This section determines the biaxial strain in the (0001) plane required for AlGaIn2O6 (P-6m2) to reach a band gap of 4.06 eV within 0.02 eV. All runs were performed in GPAW at the PBE0@PBE level. These calculations start from structures relaxed with a different method, PBEsol. Of all conceivable settings, runs are possible only at 0, +1.2, +2.4 and +3.6 %.

Starting at +2.4 % gave 3.96 eV. The value falls short of the target, and with a single point the direction of change is unknown. A second calculation at +3.6 % gave 3.85 eV. A linear estimate from the last two results places the target near +1.3 %. The closest available setting is +1.2 %, which gave 4.07 eV. This is within the tolerance of the target, and the search was ended after three runs.